### Setting the Fermi velocity of Na (bcc) by adjusting the pressure

I search for the pressure at which the Fermi velocity of Na (bcc) comes to 11.669 ×10⁵ m/s, accepting a deviation of 0.050 ×10⁵ m/s. Each run is a PBE calculation in VASP. The settings available to me are 0, 2, 4 and 6 GPa, and nothing in between.

I start at 0 GPa, which gives 10.736 ×10⁵ m/s. Starting from the extreme setting gave a value that is too low, so I move inward to 2 GPa. The result is 11.170 ×10⁵ m/s. From the last two points, a straight line gives roughly 4.3 GPa. The closest setting I can use is 4 GPa, and it gives 11.449 ×10⁵ m/s. A linear estimate from the last two runs puts the target at about 5.6 GPa. I use the nearest setting, 6 GPa, and obtain 11.648 ×10⁵ m/s. That is close enough to the target of 11.669 ×10⁵ m/s, and I stop.